**Finding the thickness of a film with (110) faces that gives HgTe (zinc blende) the wanted electron affinity**

We looked for the thickness of a film with (110) faces at which the electron affinity of HgTe (zinc blende) comes to 4.122 eV, give or take 0.020 eV. All runs were done with PBE in GPAW. We only have calculations at 7.1, 9.4, 11.8 and 14.1 Å, so those are the settings to choose from.

The first run, at 11.8 Å, gives 4.452 eV.

The target is lower than that, but one point isn't enough to know which way to go. A run at 7.1 Å gives 4.120 eV.

That is within the tolerance, so the search stops here.